I had 12 crystals that contain oxygen and wanted one with a density of 4.194 g/cm³, give or take 0.200 g/cm³. Using PBEsol in the unnamed plane-wave code, I calculated the density for one candidate after another. Each candidate's mean atomic mass was available before the search:

```
candidate             mean atomic mass (u)
ZnNi2O4 (spinel)                        35
SrCaRu2O6 (P4_2/mcm)                    43
LaYAl2O6 (I-42m)                        38
ScGa2InO6 (R3)                          40
LaGa2BiO6 (I-42m)                       58
WMoSn2O10 (Pm)                          48
LaSc3O6 (P3m1)                          37
LiNbO3 (C2/c)                           30
MgHg7O8 (P3m1)                          97
Zr3SnO8 (Pm-3m)                         43
MgO (CsCl type)                         20
ZnAl2SiO6 (P4/mmm)                      24
```

Earlier results offer a useful hint for crystals that contain oxygen. Those with a higher mean atomic mass mostly also have a higher density, so I chose with that in mind.

The search opens with LaYAl2O6, whose density turns out to be 6.021 g/cm³.

That is too high, so next comes a crystal with a lower mean atomic mass: MgO, with 20 u. It gives 3.665 g/cm³.

A straight line through the last two results puts the target at a mean atomic mass of about 24 u. Of the remaining candidates, ZnAl2SiO6 comes nearest (24 u), and it gives 4.226 g/cm³.

That value is what I was looking for, so the search ends with this crystal.